**Setting the band gap of AgPN2 (I-42d) by varying the pressure**

We determine the pressure at which AgPN2 (I-42d) has a band gap of 2.13 eV. The tolerance is 0.01 eV. Calculations use LDA as implemented in CP2K 2026.2. Calculations are available only at 0, 4, 8, 12 and 16 GPa.

The initial setting is 16 GPa. It yields 2.40 eV. The opening run, at an extreme setting, returns too high a value. This leaves settings on one side only. With 8 GPa, the result is 2.27 eV. We draw a straight line through the last two results. It reaches the target at about −0.6 GPa. At 0 GPa, the nearest option, we obtain 2.13 eV. It matches 2.13 eV within the tolerance. The search ends after three runs.